Here I looked for the pressure that gives Se (P3_221) a lattice parameter a of 3.86 Å, allowing a deviation of 0.01 Å. All runs used PBE+D3(BJ) in ABINIT. Keep in mind that we can only run the calculations at 0, 1.5, 3, 4.5 and 6 GPa, so the answer has to be one of those settings.

A first run at 4.5 GPa gives 3.81 Å.

The current result is too low, and pressure usually shortens the lattice parameters. Putting those two together, the next setting to try was 3 GPa. It gave 3.86 Å.

This result is within the tolerance, which ends the search.